**The strain along [100] under uniaxial stress needed for a given volume per atom of FeMo2B2 (P4/mbm)**

This section finds the strain along [100] under uniaxial stress at which the volume per atom of FeMo2B2 (P4/mbm) comes to 10.173 Å³, within 0.006 Å³, using calculations with PBEsol in VASP 6.6.1. Calculations are available only at -1, 0, +1 and +2 %.

The search begins at +2 %, which gives 10.296 Å³. So far the value is too high. It is known that stretching a crystal usually gives it more volume, and this points to 0 % as the next setting. The calculation there gives 10.217 Å³. By a linear estimate from the last two runs, the target lies at about -1.1 %. The closest setting that can be used is -1 %, and it gives 10.176 Å³. This meets the target of 10.173 Å³ within the tolerance, which ends the search.